Goal: find the biaxial strain in the (001) plane at which the band gap of BaSrTiSnO6 (F-43m) reaches 3.37 eV, within 0.01 eV. Calculated with LDA in the unnamed code. Settings are limited to -4.5, -3, -1.5 and 0 %. Other values cannot be run.

Initial setting −1.5 %. Got 3.26 eV.

Too low. Probe at 0 % to find the direction. It gives 3.22 eV.

From a straight line through the last two results: about −5.6 %. Nearest setting, −4.5 %, gives 3.37 eV.

Close enough to 3.37 eV. Search done after three runs.